At what thickness of a film with (001) faces does the density of states near the Fermi level of VNi2 (Immm) reach 1.103 states/eV per atom, to within 0.020 states/eV per atom? We answer this with calculations using WC in FLEUR. We did not relax the structures with the same method: that step had already been done with PBEsol. Only the settings 7.5, 11.3, 15 and 18.8 Å are open to calculation, and no values in between can be tried.

We begin at 7.5 Å and obtain 1.419 states/eV per atom.

An extreme setting was used first, and it produced a value above what we want. The search can only go one way from there. The next run, with 15 Å, gives 1.093 states/eV per atom.

This is within the tolerance, and the search ends here after two runs.